We have 13 crystals that contain lithium, and we want the one whose Young's modulus comes to 201 GPa, give or take 7 GPa. Each candidate gets its own MACE-MPA-0+D3(BJ) calculation in MACE 0.3.16.

Here is the formation energy for each candidate, known from earlier calculations:

<table>
<tr><th>candidate</th><th>structure</th><th>formation energy (eV/atom)</th></tr>
<tr><td>Li2AgCl3</td><td>Immm</td><td>−1.53</td></tr>
<tr><td>CaLiSnHO4</td><td>P2_1</td><td>−2.15</td></tr>
<tr><td>CsLiNb2O6</td><td>R3</td><td>−2.58</td></tr>
<tr><td>Li2GeS3</td><td>Cmc2_1</td><td>−1.00</td></tr>
<tr><td>Li4GaIn3Se8</td><td>R3m</td><td>−0.83</td></tr>
<tr><td>LiGaS2</td><td>Pmn2_1</td><td>−1.05</td></tr>
<tr><td>Li2TaNbO6</td><td>R3</td><td>−2.76</td></tr>
<tr><td>RbLiTa2O6</td><td>Fm-3m</td><td>−2.76</td></tr>
<tr><td>Li4Sn2SO5</td><td>Cm</td><td>−1.78</td></tr>
<tr><td>Li2AgI3</td><td>Cmc2_1</td><td>−1.12</td></tr>
<tr><td>Li4Ta3NbO12</td><td>R3</td><td>−2.87</td></tr>
<tr><td>Li2MgO2</td><td>P-3m1</td><td>−2.39</td></tr>
<tr><td>SrLi2TaNbO7</td><td>P4/mmm</td><td>−2.91</td></tr>
</table>

To choose the next candidate, we lean on earlier results for crystals that contain lithium, which show that those with a higher formation energy mostly have a lower Young's modulus.

Our first choice is LiGaS2, and we get 55 GPa.

With the value below the target, Li2MgO2 is tried next for its lower formation energy of −2.39 eV/atom. The result is 203 GPa.

This result is close enough to 201 GPa, which makes it the crystal we were after.